The aim here is to find the biaxial strain in the (110) plane at which RbCdF3 (cubic perovskite) has a volume per atom of 18.11 Å³, give or take 0.02 Å³. Each run uses PBE in VASP. Runs can be done only at -2.25, -1.5, -0.75 and 0 %, and at no other settings.

We start at 0 %, which gives 18.26 Å³.

The value so far is too high. Since stretching a crystal usually gives it more volume, the next run uses −0.75 %, which gives 18.12 Å³.

This is close enough to 18.11 Å³, and the search ends.